## Search over pressure for a target lattice parameter b of Au4SnPbP4 (Amm2)

For Au4SnPbP4 (Amm2), the pressure is sought at which the lattice parameter b equals 3.213 Å to within 0.007 Å. The runs were made in Quantum ESPRESSO 7.5 with PBE. Only the settings 0, 1, 2 and 4 GPa are available for the runs.

A first run was made at 0 GPa, giving 3.281 Å. The result so far is too high. Given that pressure usually shortens the lattice parameters, the appropriate next setting is 2 GPa, and the value obtained with it is 3.237 Å. Drawing a straight line through the last two results gives about 3.1 GPa for the target. At 4 GPa, the nearest setting available, 3.200 Å was found. Neither 2 GPa nor 4 GPa gives a result within the tolerance, although the target of 3.213 Å lies between their results and no setting exists between them. The setting 4 GPa comes closest, with 3.200 Å. A linear estimate puts the target at about 3.3 GPa.